Finding the strain along [0001] under uniaxial stress that gives GaCuO2 (P6_3/mmc) a chosen band gap

For GaCuO2 (P6_3/mmc), which strain along [0001] under uniaxial stress gives a band gap of 3.471 eV, within 0.010 eV? We answer this with calculations in VASP, using r2SCAN0. The geometries were not relaxed with the method used here but beforehand with PBEsol. The choice of settings is limited to -1, 0, +1 and +2 %, and no further values can be calculated.

At 0 %, the starting point, the result is 3.440 eV. The value is too low. A single run cannot tell us in which direction to move, so we try -1 % next, which gives 3.496 eV. The search ends without a setting that fits. Between -1 % and 0 %, which sit next to each other among the available settings, the results bracket 3.471 eV but both miss the tolerance. The nearer one is -1 %, giving 3.496 eV, and a straight-line estimate places the target at about -0.6 %.